**Finding the share of Al replaced by Ge that gives Al2CS (R3m) its target lattice parameter c**

At which share of Al replaced by Ge does the lattice parameter c of Al2CS (R3m) hit 18.1734 Å, within 0.0100 Å? We find out by running PET-OMat-S calculations in UPET. The choice is restricted to the settings we can actually run, which are 0, 7.14, 12.5 and 25 %.

Starting point: 12.5 %, which gives 18.2561 Å.
Too high so far. One run is not enough to know which way to go, so a second one at 25 % follows, giving 20.5077 Å.
Wrong direction. We turn around and run 7.14 %, which gives 18.1784 Å.
Close enough to the target of 18.1734 Å, so we are done after three runs.